**Finding the pressure that gives KLaAs (Imm2) a chosen mean nearest-neighbour distance**

This section determines the pressure that brings the mean nearest-neighbour distance of KLaAs (Imm2) to 3.0008 Å within 0.0040 Å. The calculations use PBEsol in VASP 6.6.1. The calculations cover only the settings 0, 2, 4 and 6 GPa.

The search opens with a run at 0 GPa. It yields 3.0903 Å. The value so far is too high. Since pressure usually brings the atoms closer together, the next run moves to 4 GPa, which gives 3.0280 Å.

The last two runs, joined by a straight line, point to roughly 5.7 GPa. We choose 6 GPa, the nearest available setting, and find 3.0019 Å. The value falls within the tolerance, which concludes the search.